This section asks one question. What biaxial strain in the (10-10) plane gives Al5GaN6 (P31m) a minimum direct gap of 5.123 eV, within 0.010 eV? Runs with mBJ in VASP 6.6.1 settle it. All structures were first relaxed with LDA. The calculations here used those structures. The available settings are -1, 0, +1 and +2 %. No others can be used.

We start at 0 %. The result is 5.097 eV. This value is too low. With only one run, the direction is open. A second run at +2 % gives 4.788 eV. The last step went the wrong way. Going to −1 % instead gives 5.166 eV. The search stops here with no match. The results for −1 % and 0 % enclose the target of 5.123 eV, but neither is close enough. Of the two, 0 % is closer, with 5.097 eV. A linear estimate puts the target at about −0.4 %.